A screen of crystals of space group P4/mmm that contain molybdenum for a chosen density

Goal: a density of 11.36 g/cm³, within 0.30 g/cm³. Candidates: 11 crystals of space group P4/mmm that contain molybdenum. Method: PBE in Quantum ESPRESSO, one candidate per run. The mean atomic mass is already known for each candidate. The table lists it.

```
candidate,mean atomic mass (u)
Nb2Ru9Mo,99.28
TaIn6Mo,120.73
IrMoO6,48.02
Li2TiMoO6,25.37
WMoO6,46.97
TiAu2MoO6,63.38
PtWMo2,142.71
WMo3,117.92
TiAl5CoMo,42.21
Na2TiMoO6,28.58
Al2RhMo,63.21
```

We use a trend from earlier results. In crystals of space group P4/mmm that contain molybdenum, the density is mostly higher when the mean atomic mass is higher. For Al2RhMo, the first candidate, the density is 7.28 g/cm³. This is too low. So the next crystal should have a higher mean atomic mass. We take Nb2Ru9Mo, with mean atomic mass 99.28 u. It gives 11.31 g/cm³. That matches the target. The search stops here.